The aim is to find the pressure at which BaZrAl2O6 (P4/mmm) has a volume per atom of 10.23 Å³ to within 0.04 Å³, using PBEsol in SIESTA 5.4.2. The settings open to us are limited to 0, 5, 10 and 20 GPa.

A first calculation at 0 GPa yields 10.49 Å³. At this stage the value is too high. Given that pressure lowers the volume per atom, the next setting is 10 GPa, at 10.02 Å³. Linearly, the target should lie near 5.5 GPa. The closest setting available is 5 GPa, and it gives 10.25 Å³. Close enough to 10.23 Å³, so the search is complete.

Every run mentioned above appears in the table that follows, listed in order of calculation.

```
pressure (GPa)  volume per atom (Å³)
0                              10.49
10                             10.02
5                              10.25
```